# Determination of the share of Os replaced by Fe that gave In3Os (P4_2/mnm) the wanted band gap

The objective was a band gap of 0.47 eV (tolerance 0.01 eV) for In3Os (P4_2/mnm), adjusted through the share of Os replaced by Fe. Runs were done in SIESTA with PBEsol. All calculations used structures previously relaxed at the r2SCAN level. The available runs covered 0, 25, 50 and 100 %, and nothing in between or beyond.

Run one was done at 50 % and gave 0.31 eV. This was too low. With only one run, the direction was not yet known, so a second run was made at 100 %. It gave 0.25 eV.

Since the step had gone the wrong way, the next run was made at 25 %, giving 0.34 eV. The result moved toward the target without reaching it. The search continued to 0 %, which gave 0.47 eV. This was within the tolerance, and the search ended after four runs.